# Screening of crystals that contain germanium for band gap on the k-point mesh

For 10 crystals that contain germanium, the question is which one reaches a band gap on the k-point mesh of 2.3 eV within 0.1 eV. One candidate after another is calculated with PBE+U, using VASP. Gaps under 0.1 eV are given as zero. Each candidate's formation energy, from earlier calculations, appears in the table below.

| candidate | structure | formation energy (eV/atom) |
|---|---|---|
| BaVGe3O9 | P-6c2 | -2.42 |
| GdNi5Ge | P6_3/mmc | -0.35 |
| Pr2Eu2Mg7Ge6 | C2/m | -0.53 |
| V2FeGe2O8 | P2_1/c | -2.18 |
| BaVGe2O7 | Cmcm | -2.48 |
| Sr2Fe2GeO7 | P2_1 | -2.42 |
| CsGdGeSe4 | P2_12_12_1 | -1.43 |
| NiGe2Pb2O7 | P2_12_12 | -1.78 |
| MnCdGeO5 | C2/c | -1.82 |
| EuRhGe | P2_13 | -0.64 |

Previous results show a trend within crystals that contain germanium: a higher formation energy mostly goes with a smaller band gap on the k-point mesh. The search uses this to choose.

The search starts with BaVGe3O9, whose band gap on the k-point mesh is found to be 1.8 eV. A lower formation energy is needed after this low result, and BaVGe2O7, at -2.48 eV/atom, is calculated next, giving 2.3 eV. With this value inside the tolerance, the search is complete after two runs.